The biaxial strain in the (010) plane that gives Sc2PBr2Cl (Pmmm) a chosen mean nearest-neighbour distance

The target is a mean nearest-neighbour distance of 2.5963 Å for Sc2PBr2Cl (Pmmm), within 0.0040 Å. The setting to vary is biaxial strain in the (010) plane. Each run uses PBE in VASP. The settings at which a calculation may be performed are restricted to -2, -1, 0, +1 and +2 %.

The first result is 2.6207 Å. It comes from the run at 0 %.

So far the result was too high. It is known that stretching a crystal usually moves its atoms apart. That pointed to -1 % as the next setting. The run gave 2.5964 Å. The target is 2.5963 Å, and this is within the tolerance. We stop here.